Locating, among crystals of space group R-3m, a crystal of given mean nearest-neighbour distance

Which of 9 crystals of space group R-3m reaches a mean nearest-neighbour distance of 1.76 Å, within 0.03 Å? To answer this, I computed the mean nearest-neighbour distance of one candidate at a time with PET-MAD-S 1.6+D3(BJ) in UPET.

The table below gives the known mean atomic mass of every candidate.

```
candidate  mean atomic mass (u)
LiRhO2                       35
Sc4InN5                      36
B6P                          14
InS                          73
B6As                         20
KBiS2                        78
BP                           21
InAlN2                       42
BeTe                         68
```

For crystals of space group R-3m, previous results indicate that the mean nearest-neighbour distance is mostly larger when the mean atomic mass is higher. This guided my selection.

I started the search with InAlN2, whose mean nearest-neighbour distance came out as 2.13 Å. The value exceeds the target. I therefore chose a candidate with a lower mean atomic mass, namely B6As (20 u), and obtained 1.78 Å. The crystal thus meets the criterion, and the search was complete after two runs.